Using PET-OMAD-S in UPET, we look for the biaxial strain in the (001) plane at which TiCoSb (half-Heusler) reaches a volume per atom of 16.40 Å³, allowing 0.04 Å³ either way. The available settings are -1.2, 0, +1.2 and +2.4 %, and no others can be run.

At +2.4 %, the first calculation gives 16.95 Å³. So far the result is too high. The physics helps here: stretching a crystal usually gives it more volume. Following that, we go to 0 %, which gives 16.41 Å³. With that, the result is inside the tolerance and no further runs are needed.